## Searching crystals that contain tungsten for a given formation energy

Target: a formation energy of −0.6825 eV/atom, give or take 0.0200 eV/atom. Candidates: 10 crystals that contain tungsten. Method: PBE+D3(BJ) in GPAW, one crystal per run.

The mean atomic mass is known for all candidates. Here it is:

```
candidate,mean atomic mass (u)
TaReW2S8 (P-6m2),82.6
W2Se3S (Cm),106.1
WPBr (P-6m2),98.2
NbW3Se6S2 (P3m1),98.5
WSeS (P6_3mc),98.3
TaW2MoS8 (Pmm2),75.1
W2SeS3 (P-6m2),90.5
NbW3Te4Se2S2 (Pm),114.7
TaWMo2Se8 (P3m1),99.0
VW3Se4S4 (P-6m2),87.2
```

Earlier results on crystals that contain tungsten link the two properties. Where the mean atomic mass is higher, the formation energy is mostly higher as well, and this guides which candidate to try.

The first crystal calculated is W2Se3S. Result: −0.6601 eV/atom. Above target. Next is TaWMo2Se8, with a lower mean atomic mass of 99.0 u. Result: −0.6759 eV/atom. This is the crystal that was sought, with a value matching −0.6825 eV/atom.